Searching among crystals that contain thorium for a chosen Debye temperature

This search covers 11 crystals that contain thorium. The aim is a Debye temperature of 189.57 K, within 10.00 K, calculated with PBEsol in the unnamed plane-wave code, one crystal after another.

The volumes per atom of the candidates come from earlier calculations and are listed below.

| candidate | volume per atom (Å³) |
|---|---|
| Th3ScAs4 (Pm-3m) | 25.259 |
| ThAs2 (P4/nmm) | 23.297 |
| ThAl8Cu4 (I4/mmm) | 15.334 |
| ThAl8Ni4 (I4/mmm) | 14.504 |
| ThBi2 (P4/nmm) | 30.968 |
| ThSi2 (I4_1/amd) | 19.980 |
| ThYNi4B4C2 (Cmmm) | 10.919 |
| Th3LaZn2 (Fmm2) | 25.906 |
| ThPdSn (half-Heusler) | 25.196 |
| Th3Pb2 (P4/mbm) | 30.481 |
| ThAl4C4 (I4/m) | 12.376 |

Among crystals that contain thorium, a larger volume per atom mostly goes with a lower Debye temperature, according to earlier results. The search uses this to pick candidates.

We begin the search at ThPdSn, which yields 239.42 K.

Since the value is too high, we try Th3LaZn2, which has a larger volume per atom (25.906 Å³). Result: 185.09 K.

That matches 189.57 K, and the search ends with this crystal after two runs.